## A set mean nearest-neighbour distance sought among crystals that contain rhodium

Aim of this series: pick out, from 11 crystals that contain rhodium, a crystal with a mean nearest-neighbour distance of 2.546 Å within 0.010 Å, calculating one candidate at a time with PBEsol in the unnamed code.

The table gives the known mean atomic mass of every candidate.

```
candidate,structure,mean atomic mass (u)
NbRh,NiAs type,97.9
Al2RhOs,Heusler,86.8
ErRh3C,Pm-3m,97.6
PtRh2,Immm,133.6
Cu5RhMo2,Amm2,76.6
Rh2Ru,Immm,102.3
PtRhIr2,P4/mmm,170.6
AlRh2Mo,P4/mmm,82.2
Ag2RhIr,P3m1,127.7
Ti3Co4Rh,R-3m,60.3
CoCu2Ag2Rh3,P1,88.8
```

Previous results for crystals that contain rhodium had shown that the mean nearest-neighbour distance was mostly larger where the mean atomic mass was higher. This was used to pick candidates. The search began with Rh2Ru. Result: 2.641 Å. Above target, so the search went to AlRh2Mo, whose mean atomic mass of 82.2 u is lower. Result: 2.599 Å. Too high, so a crystal with a lower mean atomic mass was taken next: Cu5RhMo2 (mean atomic mass 76.6 u). It gave 2.542 Å. That matched the target of 2.546 Å within the tolerance, and the search among crystals stopped here.